## Identifying, among crystals that contain copper, a crystal with the required density

To identify, among 12 crystals that contain copper, a crystal with a density of 5.17 g/cm³ to within 0.08 g/cm³, GFN1-xTB calculations in tblite 0.8.0 are carried out for one candidate after another. The candidates, together with their mean atomic mass, already known, are set out below.

```
candidate          mean atomic mass (u)
Cd2CuAg3I8 (C2)                  116.23
Cu3I2Br (Cc)                      87.39
CuI (zinc blende)                 95.22
LiZr4CuS8 (F-43m)                 49.42
Cu3AuCl4 (I4/mmm)                 66.18
CuAg3Cl4 (R-3m)                   66.12
CuAgCl2 (P-4m2)                   60.58
CdCuAgI4 (I-4)                   113.06
CuAg3Br4 (R-3m)                   88.35
Cu2BrCl (P3m1)                    60.61
Cu3I2Br (Imm2)                    87.39
CuAg3Br4 (Pm-3m)                  88.35
```

Earlier results for crystals that contain copper show that those with a higher mean atomic mass mostly have a higher density, and this guides the choice of candidate.

The calculation for CuAg3Br4 (Pm-3m), the first candidate, yields 6.13 g/cm³. The value lies above the target, and CuAgCl2, whose mean atomic mass of 60.58 u is lower, is tried next. The result is 4.22 g/cm³. This is too low, so a crystal with a higher mean atomic mass is taken next: Cu3I2Br (Cc), whose mean atomic mass is 87.39 u. It gives 5.18 g/cm³. This is the crystal that was looked for, and no further candidates need be examined.